This part records a search among 12 crystals of space group R3m for a maximum zone-centre phonon frequency without LO shift of 215.7 cm⁻¹, within 20.0 cm⁻¹. Each candidate was calculated on its own with PET-OMat-S in UPET. From earlier calculations I already have the bulk modulus of every candidate. They are listed here:

| candidate | bulk modulus (GPa) |
|---|---|
| B7Sb2As2P3 | 127 |
| Y4GaN5 | 111 |
| CdNiSe2 | 56 |
| SrTiNi2Sb2 | 71 |
| ZnCdTe2 | 37 |
| Ga5B2N7 | 198 |
| ScAl2InN4 | 208 |
| AlCu3Pt | 150 |
| Ti3VWC5 | 269 |
| Si5GeSn2 | 64 |
| Co3Ni3Ru | 188 |
| NbCu3Se3S | 36 |

The choice of candidates follows earlier results for crystals of space group R3m: there, those whose bulk modulus is higher mostly have a maximum zone-centre phonon frequency without LO shift that is higher as well.

For the first candidate, Si5GeSn2, I obtained 451.8 cm⁻¹. To bring the value down, I turned to a crystal with a lower bulk modulus. That was ZnCdTe2, at 37 GPa, which gave 164.0 cm⁻¹. That is too low, so I moved to a crystal with a higher bulk modulus: CdNiSe2, at 56 GPa. It gave 225.7 cm⁻¹. With this result within the tolerance, the search is over after three runs, and this is the crystal I was after.